## Finding a wanted maximum zone-centre phonon frequency without LO shift within crystals of space group R-3m

The aim was to find which of 14 crystals of space group R-3m had a maximum zone-centre phonon frequency without LO shift of 205.17 cm⁻¹, within 20.00 cm⁻¹. The maximum zone-centre phonon frequency without LO shift was calculated for one candidate at a time with MACE-MPA-0 in MACE.

The bulk modulus of each candidate was known from earlier calculations and is listed below.

\begin{tabular}{lr}
\hline
candidate & bulk modulus (GPa) \\
\hline
TaNbAl2Fe4 & 242 \\
Cd2PI & 46 \\
AlGa2In2N5 & 200 \\
Hg2SeS & 60 \\
TiCrC2 & 276 \\
Sc5Ga2N7 & 203 \\
Mg4InSb & 39 \\
KGaO2 & 104 \\
CaLi4ZnSn2 & 27 \\
Zr3CrN4 & 227 \\
CoNiCu2 & 165 \\
Mn2Fe5 & 77 \\
Mn2GaCo4Sn & 165 \\
Co3PtSiS2 & 114 \\
\hline
\end{tabular}

Earlier results for crystals of space group R-3m showed that those with a higher bulk modulus mostly had a higher maximum zone-centre phonon frequency without LO shift. This trend guided the choice of candidates.

Candidate 1, CoNiCu2, gave a maximum zone-centre phonon frequency without LO shift of 252.25 cm⁻¹. Too high. A lower bulk modulus was sought, and Co3PtSiS2, at 114 GPa, gave 336.72 cm⁻¹. Against expectation, Co3PtSiS2 moved the result away from the target, showing that the bulk modulus did not account for everything. The search continued. Since the value exceeded the target, Cd2PI was chosen for its lower bulk modulus of 46 GPa. Its result was 173.79 cm⁻¹. The last two results, joined by a straight line, pointed to a bulk modulus of about 59 GPa. Among the remaining crystals, Hg2SeS was closest at 60 GPa, giving 173.68 cm⁻¹. For Hg2SeS, the value went the wrong way despite the rule of thumb. The bulk modulus alone did not decide the outcome, and the search went on. Since the value fell short of the target, Mn2Fe5 was chosen for its higher bulk modulus of 77 GPa. Its result was 195.94 cm⁻¹. The match was found here, after five runs.